## Locating a crystal with a specified band gap among crystals that contain magnesium

This workflow searches 10 crystals that contain magnesium for a band gap of 2.804 eV, accepting results within 0.100 eV. Each candidate is calculated in turn with r2SCAN in VASP. Each candidate's mean atomic mass has already been determined and is shown in the following table.

| candidate | structure | mean atomic mass (u) |
|---|---|---|
| MgCdWGeO6 | R3 | 48.92 |
| La4Mg3InAg8 | Pm-3m | 100.40 |
| Mg6ZnCdO8 | P2/m | 28.23 |
| Mg3SbN | Pm-3m | 41.74 |
| MgAl2Se4 | I-42m | 56.31 |
| MgCuSe2 | R3m | 61.45 |
| MgPbTeSe | P3m1 | 109.52 |
| Mg3ZnO4 | Pm-3m | 25.29 |
| YMgNO | P4/mmm | 35.80 |
| MgZnHgS3 | P3m1 | 64.41 |

For crystals that contain magnesium, earlier calculations indicate that a smaller band gap mostly accompanies a higher mean atomic mass. The candidates are ranked accordingly.

The first candidate is La4Mg3InAg8, with a calculated band gap of 0.000 eV.

The result lies below the target. We therefore move to a lower mean atomic mass and try Mg6ZnCdO8 (28.23 u), which gives 3.437 eV.

From the last two results, a linear estimate places the target at about 41.52 u in mean atomic mass. Among those left, Mg3SbN is nearest, with 41.74 u, and returns 1.202 eV.

The last two results, joined by a straight line, indicate a mean atomic mass of around 32.06 u. The closest candidate still available is YMgNO (35.80 u). Its result is 1.551 eV.

The search ends here without a match. On the basis of the results so far and the rule guiding the search, the wanted crystal should have a mean atomic mass between 28.23 u and 35.80 u, but none of the candidates not yet calculated falls in that range. The closest result was that of Mg6ZnCdO8, at 3.437 eV.